Finding the strain along [0001] under uniaxial stress that gives MgZnO2 (P3m1) a set volume per atom

At which strain along [0001] under uniaxial stress does MgZnO2 (P3m1) reach a volume per atom of 12.19 Å³, within 0.01 Å³? SevenNet-l3i5 calculations in SevenNet 0.13.0 answer this. The search is restricted to the settings -3, -2, -1 and 0 %.

The first run, at 0 %, gives 12.33 Å³. Value too high. Since stretching a crystal usually gives it more volume, next: −2 %, giving 12.23 Å³.

The last two runs, joined by a straight line, point to about −2.8 %. At −3 %, the closest available, the result is 12.19 Å³. This lies within the tolerance. Done after three runs.